Here I looked for the biaxial strain in the (001) plane that gives LiH3CO3 (Pna2_1) a volume per atom of 9.39 Å³, allowing a deviation of 0.01 Å³. All runs used PBE+D3(BJ) in the unnamed code. Keep in mind that we can only run the calculations at -1.5, -1, -0.5 and 0 %, so the answer has to be one of those settings.

At 0 %, the starting point, the result is 9.57 Å³. The current result is too high, and stretching a crystal usually gives it more volume. Putting those two together, the next setting to try was -1 %. It gave 9.45 Å³.

A straight line through the last two runs reaches the target at about -1.50 %. The nearest setting available is -1.5 %, which gives 9.39 Å³. This is close enough to the target of 9.39 Å³, and the search ends after three runs.